The task is to find, among 16 crystals of space group P4/mmm, a crystal with a density of 6.718 g/cm³, within 0.300 g/cm³. The density is computed for one candidate after another, using PBEsol in the unnamed plane-wave code. The mean atomic mass of each candidate is already known. It is listed below.

| candidate | mean atomic mass (u) |
|---|---|
| Ni8PC | 51.25 |
| Al2CoPt | 76.99 |
| Pd2SiGe | 78.39 |
| Al4GaCu5 | 49.54 |
| Ti3Ni2Mo | 59.49 |
| TaAl6Cu | 50.80 |
| Ba2AlSbO6 | 51.94 |
| KLaHf2Se6 | 100.88 |
| Ba2ScTaO6 | 59.66 |
| YInF6 | 39.71 |
| YInN2 | 57.94 |
| HfRuPb2O6 | 79.00 |
| TiTa2Ru3 | 118.83 |
| ScAlN2 | 24.99 |
| Zn2CuPd | 75.18 |
| AgRu3 | 102.77 |

For crystals of space group P4/mmm, earlier results link the mean atomic mass to the density. A higher mean atomic mass mostly comes with a higher density. The search follows this trend.

A first calculation for YInF6 yields a density of 3.457 g/cm³. This is too low. So we choose a crystal with a higher mean atomic mass: Zn2CuPd, with 75.18 u. It gives 9.569 g/cm³. A linear estimate from the last two results suggests a mean atomic mass of about 58.63 u. Among those left, YInN2 is nearest, at 57.94 u. Its result is 7.092 g/cm³. The linear estimate gives a mean atomic mass of 55.34 u. The best match left is Ba2AlSbO6, at 51.94 u. The calculation gives 6.772 g/cm³. The result agrees with the target 6.718 g/cm³ within the tolerance. The search ends with this crystal after four runs.